Which pressure brings the effective hole mass of H4CN2O (P2_12_12) to 2.900 mₑ, within 0.050 mₑ? rVV10 calculations in VASP give the answer. We can run at 0, 0.5, 1 and 2 GPa only.

The search starts at 0.5 GPa, which gives 3.388 mₑ. Too high. One run gives no direction, so the second is at 2 GPa, giving 3.810 mₑ. The last step moved away from the target, so the search turns to 0 GPa, on the other side. It gives 2.868 mₑ. This meets the target of 2.900 mₑ within tolerance, and no further runs are needed.